## Finding a crystal of chosen defect formation energy among oxygen vacancies

Among 10 oxygen vacancies, the task is to find a crystal whose defect formation energy is 6.2 eV to within 0.2 eV. The defect formation energy is calculated with PBE, in the unnamed code, candidate by candidate. Earlier calculations supply the maximum shift of a host atom for the candidates, tabulated here.

\begin{tabular}{lrrr}
\hline
candidate & crystal structure & defect & max. shift of a host atom (Å) \\
\hline
V2MnFeO7 & C2 & O vacancy (site 2 of 4), cell of 32 atoms & 0.415 \\
ScGaO3 & Cm & O vacancy (next to 1 Ga and 2 Sc), cell of 29 atoms & 0.260 \\
LiAgO & P-42m & O vacancy (next to 2 Ag and 2 Li), cell of 23 atoms & 0.205 \\
ZrHfTi2O8 & Pmm2 & O vacancy (site 5 of 8), cell of 23 atoms & 0.071 \\
SnO2 & P4\_2/mnm & O vacancy, cell of 23 atoms & 0.074 \\
In4AsPO10 & P1 & O vacancy (site 5 of 10), cell of 31 atoms & 0.278 \\
VS2O8 & R3 & O vacancy (site 3 of 8), cell of 32 atoms & 1.408 \\
Zn3CdO4 & Cm & O vacancy (site 8 of 8), cell of 31 atoms & 0.504 \\
ZrTi2Pb3O9 & Cmm2 & O vacancy (next to 1 Ti), cell of 29 atoms & 0.356 \\
Ba3Zr2O7 & I4/mmm & O vacancy (site 2 of 3), cell of 23 atoms & 0.060 \\
\hline
\end{tabular}

Among oxygen vacancies, a larger maximum shift of a host atom has mostly gone with a lower defect formation energy in earlier results. The choice follows this.

A first calculation, for the O vacancy in Zn3CdO4, gives 3.1 eV. The last result is too low, so a crystal with a smaller maximum shift of a host atom comes next: the O vacancy in Ba3Zr2O7, at 0.060 Å. It gives 6.3 eV. The search ends with this crystal, which meets the target after two runs.